Calculations (HSEsol, VASP 6.6.1) are used to find at which pressure the band gap of Al3GaO6 (R3) equals 6.764 eV, to within 0.040 eV. The calculations used structures previously relaxed with PBEsol. No settings other than 0, 4, 8 and 12 GPa can be run.

At 0 GPa, 6.645 eV is obtained.

Since the first run, at the outermost setting, came out too low, the search is confined to the settings on one side of it. The next run, at 4 GPa, gave 6.842 eV. Neither 0 GPa nor 4 GPa gives a result within the tolerance, although the target of 6.764 eV lies between their results and no setting exists between the two. Closest result: 6.842 eV, for 4 GPa. The target would be reached at about 2.4 GPa on a straight line between the two results.